### The share of Se replaced by S that gives PbSe (rock salt) a chosen density

At which share of Se replaced by S does the density of PbSe (rock salt) reach 7.325 g/cm³? A deviation of 0.030 g/cm³ is allowed. The runs use SevenNet-0 in SevenNet 0.13.0. The settings at which a calculation may be performed are restricted to 0, 25, 50, 75 and 100 %.

The first run is at 50 %. It gives 7.635 g/cm³. Too high so far. One point cannot show the trend. The next run is at 100 %, and it gives 7.319 g/cm³. The target is 7.325 g/cm³, and this is within the tolerance. We stop here. Between the runs, the value 7.325 g/cm³ is reached at roughly 99.1 %. This comes from interpolation.